Here we search 9 films that contain iron for a maximum atomic spin moment of 2.465 μB. The tolerance is 0.040 μB. We calculate one candidate after the other with PBEsol in VASP 6.6.1.

We already know the density of states near the Fermi level of each candidate from earlier calculations:

```
candidate,crystal structure,film,DOS within 0.2 eV of the Fermi level (states/eV per atom)
CrFeSb2(10-10),P-3m1,3.4 Å,1.16
Fe3Co(110),P4/mmm,7.9 Å,0.81
Mn3Fe2S5(001),–,"12 Å, Fe at the surface",0.93
FeBi2(101),I4/mcm,10.9 Å,0.96
MgFeCuMo(110),P4mm,3.7 Å,0.66
Fe2Ni3(10-11),R-3m,4.3 Å,1.31
MnFeGe4(100),I422,5.8 Å,0.64
CrAl2FeGe2(001),P-4m2,5.7 Å,0.66
Nb2CrFe(110),P4/mmm,8.6 Å,0.91
```

Earlier results for films that contain iron show that those with a higher density of states near the Fermi level mostly have a larger maximum atomic spin moment. We use this to guide the choice.

First candidate: CrFeSb2(10-10). Its maximum atomic spin moment is 3.231 μB. The result is too high. We move to a lower density of states near the Fermi level and take Nb2CrFe(110) (0.91 states/eV per atom). It gives 1.227 μB. Too low. The next candidate should have a higher density of states near the Fermi level. We choose FeBi2(101), whose density of states near the Fermi level is 0.96 states/eV per atom, and get 2.484 μB. So the search ends here, after three runs. This is the crystal we wanted.